This section locates, by PBE calculations in GPAW 26.7.0, the pressure for which the volume per atom of Li3Sb (P6_3/mmc) equals 17.529 Å³ within 0.100 Å³. Calculations are available only at 0, 1.5, 3 and 4.5 GPa.

At 0 GPa, the first calculation yields 19.835 Å³. The value so far is too high. Since pressure lowers the volume per atom, the next run used 3 GPa, which gave 18.178 Å³. A straight line through the two most recent points meets the target near 4.2 GPa. The run at 4.5 GPa, the nearest possible setting, yields 17.550 Å³. This value falls within the tolerance, and no further runs are needed.

All runs are collected in the table below, in the order of execution.

\begin{tabular}{lr}
\hline
pressure (GPa) & volume per atom (Å³) \\
\hline
0 & 19.835 \\
3 & 18.178 \\
4.5 & 17.550 \\
\hline
\end{tabular}